Among 13 crystals of space group P3m1, we look for a minimum direct gap of 1.1 eV, within 0.1 eV. Calculations with HSE06@PBE in GPAW handle one candidate at a time. The atomic positions and cells come from an earlier relaxation with PBEsol.

The mean atomic mass of each candidate is known in advance, as the table shows:

| candidate | mean atomic mass (u) |
|---|---|
| Ba3SrTaNbS9 | 70.8 |
| Al2BP3 | 26.3 |
| MgCd5Te6 | 112.7 |
| Al2B2PN3 | 18.6 |
| Zn2HgTe3 | 119.0 |
| AlIn4BN6 | 48.4 |
| CaGaGeH | 45.9 |
| MgZnBeTe3 | 80.2 |
| AlIn3P4 | 61.9 |
| MgZnGe2O4 | 37.4 |
| Al2InSb3 | 89.0 |
| Zn2PI | 72.2 |
| Mg3Zn3SeS5 | 42.4 |

Among crystals of space group P3m1, a higher mean atomic mass usually goes with a smaller minimum direct gap. The search uses this as a guide.

1. Starting with MgCd5Te6, we get 1.7 eV.
2. That is too high, so the next candidate should have a higher mean atomic mass. The choice is Zn2HgTe3, whose mean atomic mass is 119.0 u. It gives 1.1 eV.

This crystal matches 1.1 eV closely enough. The search is over.